At which strain along [0001] under uniaxial stress does the volume per atom of GaInN2 (P3m1) reach 13.43 Å³, within 0.01 Å³? PBEsol calculations in Quantum ESPRESSO are used to find out. Runs are available only at -1, -0.5, 0, +0.5 and +1 %.

The first run, at 0 %, gives 13.35 Å³. The result so far is too low. Since stretching a crystal usually gives it more volume, the next run uses +0.5 %, which gives 13.39 Å³.

A straight line through the last two runs reaches the target at about +1.00 %. The nearest available setting, +1 %, gives 13.42 Å³. The search is complete after three runs, since this value is within the tolerance.